Here is our question. At which pressure does the mean nearest-neighbour distance of Si2GeO6 (C222) reach 1.6076 Å, within 0.0010 Å? We answer it with SevenNet-0 calculations in SevenNet. Keep in mind that only a few settings are available. They are 0, 3, 6 and 12 GPa.

We begin at 0 GPa. The first run gives 1.6367 Å. The current value is too high. Here the physics helps, since pressure usually brings the atoms closer together. The next setting is therefore 6 GPa. It gives 1.6204 Å. A straight line through the two latest points crosses the target at roughly 10.7 GPa. So we go to 12 GPa, the nearest setting. This gives 1.6074 Å. This result is within the tolerance. No more runs are needed.